Out of 11 crystals of space group P-1, one with a minimum direct gap of 2.220 eV is sought, within 0.200 eV. Each candidate is calculated in turn with PBEsol in Quantum ESPRESSO.

Known values of the mean nearest-neighbour distance, from earlier calculations, are listed for each candidate below.

| candidate | mean nearest-neighbour distance (Å) |
|---|---|
| V2AlGaO8 | 1.79 |
| Ba3Ge2B6O16 | 1.60 |
| K4PbO4 | 2.33 |
| LaB2ClO4 | 1.66 |
| Li2W2O7 | 1.83 |
| Ga8GeSnO16 | 1.87 |
| NaV4SbO12 | 1.77 |
| Y6NiI10 | 2.89 |
| CaC2 | 1.69 |
| Al2Fe3Si3 | 2.29 |
| Ca4HfN4 | 2.21 |

Among crystals of space group P-1, a larger mean nearest-neighbour distance mostly goes with a smaller minimum direct gap, according to earlier results. The search uses this as a guide.

The search starts with V2AlGaO8, which gives 1.991 eV.

That is too low, so the next candidate has a smaller mean nearest-neighbour distance: CaC2, with 1.69 Å. It gives 2.341 eV.

With 2.341 eV, CaC2 meets the target. In total, two runs were made.